Looking through crystals that contain zinc for the right minimum direct gap

Here the task was to find, among 9 crystals that contain zinc, a crystal with a minimum direct gap of 0.840 eV (tolerance 0.050 eV). We worked through them one by one with LDA calculations in VASP.

Earlier calculations had already given us the formation energy of all the candidates. They are listed here.

```
candidate,structure,formation energy (eV/atom)
Na2Zn3Te4,P-43m,-0.4025
Ca2ZnO3,P-3m1,-2.7868
Zn5HgS6,P3m1,-0.7664
ZnSnN2,P2_1/c,-0.1743
ZnCdSe2,R3m,-0.5741
MgZnSe2,P3m1,-0.9301
ZnPbS2,R3m,-0.5491
Zn5HgTe6,P3m1,-0.3369
ZnSnN2,Pna2_1,-0.2490
```

We relied on a trend from earlier results for crystals that contain zinc: a higher formation energy mostly came with a smaller minimum direct gap.

The search began with MgZnSe2, at 1.585 eV.

The value was too high. Next came Na2Zn3Te4, a crystal with a higher formation energy (-0.4025 eV/atom), and it gave 0.961 eV.

The linear estimate from the last two results gave a formation energy of about -0.3002 eV/atom for the target. Nearest among the rest was Zn5HgTe6, at -0.3369 eV/atom, with a result of 0.489 eV.

We stopped the search without a match. Going by the rule that guided it and what we had already computed, the formation energy had to land between -0.4025 eV/atom and -0.3369 eV/atom to reach 0.840 eV. No candidate we hadn't tried yet sat in that window. Of everything we ran, Na2Zn3Te4 came closest, with 0.961 eV.